Using UPET with PET-MAD-S 1.6, I went through 11 crystals of three elements one at a time to find one with a mean nearest-neighbour distance of 2.0648 Å, within 0.0400 Å.

The candidates, with their mean atomic mass, which is known already:

| candidate | mean atomic mass (u) |
|---|---|
| Lu6AuHg (Pm-3) | 181 |
| CaZn2Sb2 (P-3m1) | 83 |
| NaBO2 (I-42d) | 16 |
| ZnAu5Pt6 (P-6m2) | 185 |
| LiNbS2 (P6_3/mmc) | 41 |
| LaTiAl4 (P6/mmm) | 49 |
| AgInTe2 (R-3m) | 119 |
| GeSn5Se6 (C2/m) | 95 |
| LiNbSe3 (Imm2) | 67 |
| Al4Cu3Pt (P4/mmm) | 62 |
| TiSeO4 (Cmmm) | 32 |

For crystals of three elements, previous results show the mean nearest-neighbour distance is mostly larger where the mean atomic mass is higher. We use this to pick the next candidate. AgInTe2 goes first and comes out at 3.0000 Å. Too high. Going to a lower mean atomic mass, I picked NaBO2 (16 u), which gives 1.6845 Å. A linear estimate from the two most recent results suggests a mean atomic mass of approximately 46 u. The nearest remaining candidate is LaTiAl4, with 49 u, which yields 2.7647 Å. A straight line through the last two results puts the target at a mean atomic mass of about 28 u. Among the remaining candidates, TiSeO4 comes nearest, at 32 u. It gives 1.9757 Å. The last two results, joined by a straight line, point to a mean atomic mass of about 34 u. Among the candidates left, LiNbS2 is nearest, with 41 u, and gives 2.5148 Å. Nothing found after five runs. The goal was 2.0648 Å, and the results point to a mean atomic mass somewhere between 32 u and 41 u. No candidate left to try sits in that range. The nearest value came from TiSeO4, with 1.9757 Å.